The aim is to find, among 12 crystals that contain tin, one with a minimum direct gap of 0.518 eV, within 0.070 eV. Candidates are calculated one at a time with vdW-DF-cx in VASP.

Values of the volume per atom from earlier calculations are collected below for all candidates.

```
candidate,structure,volume per atom (Å³)
SnSeS,P3m1,24.153
SiSn,zinc blende,27.387
SiSn,wurtzite,27.340
Si3Ge5Sn2,Imm2,24.364
HfSnO4,P-4m2,11.252
Si5Ge6Sn,Cm,22.827
GeSnO3,cubic perovskite,12.975
Si2GeSn3N8,Cm,11.159
SnO2,Pbcn,12.021
SnC,zinc blende,16.085
SnSe2,CdI2 type,25.678
TaInSn2O6,P4/mmm,13.672
```

Earlier results for crystals that contain tin show that those with a larger volume per atom mostly have a smaller minimum direct gap, and this guides the choice.

The search begins with SnSeS, which gives 1.228 eV. Since the result is too high, SiSn (zinc blende) is chosen for its larger volume per atom (27.387 Å³). It gives 0.552 eV. That value lies within the tolerance, and the search among crystals ends here after two runs.